### Finding the strain along [0001] under uniaxial stress that gives Si7GeC8 (P3m1) the wanted effective hole mass

For Si7GeC8 (P3m1), the effective hole mass should come to 0.69 mₑ, within 0.01 mₑ, and the task is to find the strain along [0001] under uniaxial stress that does this. Calculations are made with PBE in GPAW. For reference, the settings that can be run are -1.5, -0.75, 0, +0.75 and +1.5 %. Values in between cannot be computed directly.

Starting at 0 %, the calculation gives 0.63 mₑ.

The result lies below the target, and the direction is not yet known. A run at +0.75 % gives 0.61 mₑ.

The straight line through the two latest points crosses the target at roughly -2.25 %. At -1.5 %, the nearest setting, the value is 0.70 mₑ.

The target of 0.69 mₑ is now met within the tolerance, so the search ends after three runs.